Calculations in SIESTA with revPBE are used here. They should find the pressure at which Sr2ZnPdSi6 (Cm) reaches a lattice parameter a of 10.445 Å, within 0.030 Å. Each run must use one of the listed settings. These are 0, 5, 10, 15 and 20 GPa.

The first run, at 0 GPa, gives 10.944 Å. Here the result is too high. It is known that pressure usually shortens the lattice parameters. Following this, we try 5 GPa. It yields 10.737 Å. A straight line through the last two runs reaches the target near 12.1 GPa. The closest available setting is 10 GPa. It gives 10.581 Å. The linear estimate from the last two runs is 14.4 GPa. Nearest to that is 15 GPa, which gives 10.454 Å. That is close enough to 10.445 Å. The search stops after four runs.